# Searching crystals that contain carbon for a chosen elastic constant C11

We look for a crystal with an elastic constant C11 of 530.12 GPa within 20.00 GPa among 13 crystals that contain carbon. Each candidate gets its own PBEsol calculation in VASP. We start from the formation energy of the candidates, which earlier calculations provide and the following table shows.

| candidate | structure | formation energy (eV/atom) |
|---|---|---|
| SrP2C | R-3m | −0.0069 |
| NbAlC2 | P4/mmm | −0.0809 |
| Si2GeC3 | I-4m2 | −0.0534 |
| Zr2Nb2CN | P4mm | −0.7291 |
| LaNi2B2C | I4/mmm | −0.4743 |
| NbAlC2 | R-3m | −0.0943 |
| MgGaHC | P4/mmm | 0.3904 |
| HfVCN | P4/mmm | −1.0145 |
| Na2Zn2SeC | P4mm | −0.0013 |
| Ti2VCN2 | I4/mmm | −1.4597 |
| WMoC | P3m1 | −0.0838 |
| HfSiC2 | P-4m2 | 0.0143 |
| Hf2RuC | P6_3/mmc | −0.5917 |

To choose candidates, we use a trend from earlier results: among crystals that contain carbon, a higher formation energy mostly comes with a lower elastic constant C11.

A first calculation for Si2GeC3 yields 475.49 GPa.

Since the value is too low, we choose NbAlC2 (R-3m), with a lower formation energy of −0.0943 eV/atom, and obtain 519.54 GPa.

With this the target 530.12 GPa is reached, and this crystal is our answer. The search uses two runs.